# Candidates for a target minimum direct gap among crystals that contain sulfur

Among 10 crystals that contain sulfur, a crystal with a minimum direct gap of 3.4 eV ± 0.1 eV is sought. Candidates are calculated one by one with PBE0 in VASP. The crystal structures were relaxed beforehand with PBE.

The following table gives the mean atomic mass, known beforehand, for every candidate.

```
candidate	structure	mean atomic mass (u)
LiAl5S8	F-43m	28.5
Cd2HgSe2S	I-4m2	102.6
Pb6Se5S	Cm	139.2
TaCu3S4	P-43m	62.5
YTaPb2S6	C2/m	87.7
SnSO5	Pnma	33.0
HfSeS	R3m	96.5
Cd6Se5S	Cm	91.8
Hg2TeS	P-4m2	140.2
ZrTiS4	P4/nbm	44.6
```

Trend for crystals that contain sulfur from earlier results: higher mean atomic mass, mostly smaller minimum direct gap. The search follows this trend.

First, YTaPb2S6 is calculated, giving 2.2 eV.

The result is too low. SnSO5, with a lower mean atomic mass of 33.0 u, follows and gives 2.6 eV.

Since the result falls short of the target, the search turns to LiAl5S8, whose mean atomic mass is lower, at 28.5 u. Its result is 3.9 eV.

Search ended without a match. From the results obtained and the search rule, the wanted crystal should have a mean atomic mass between 28.5 u and 33.0 u. No untried candidate falls in this interval. Closest result: LiAl5S8, with 3.9 eV.